**Selection from crystals that contain bromine by Young's modulus**

Which of 10 crystals that contain bromine has a Young's modulus of 58 GPa, within 1 GPa? The Young's modulus is calculated with SevenNet-l3i5 in SevenNet, one candidate at a time. Values of formation energy for all candidates are available from previous calculations:

\begin{tabular}{lrr}
\hline
candidate & structure & formation energy (eV/atom) \\
\hline
KBrO4 & I4\_1/a & -0.39 \\
Cs2RbBr3 & I4/mmm & -1.86 \\
Ta2Br & C2/m & 0.08 \\
CsRb3K2Br6 & Cmmm & -1.79 \\
KTlBr2 & P-3m1 & -1.40 \\
Cu2BrCl & P3m1 & -0.37 \\
LiPbBr3 & cubic perovskite & -0.93 \\
Rb6Br5Cl & C2/m & -1.81 \\
Rb2KTi3P3Br6 & P-62m & -1.16 \\
Cs2HgPBr6 & P4/mmm & -0.98 \\
\hline
\end{tabular}

Among crystals that contain bromine, those with a higher formation energy have mostly had a higher Young's modulus in earlier results, and the search uses this as a guide.

First, LiPbBr3 is calculated. Its Young's modulus is 17 GPa.

Since the value falls short of the target, a crystal with a higher formation energy is chosen next. This is Ta2Br, at 0.08 eV/atom, which gives 58 GPa.

This matches the target within the tolerance, so this crystal is the one sought.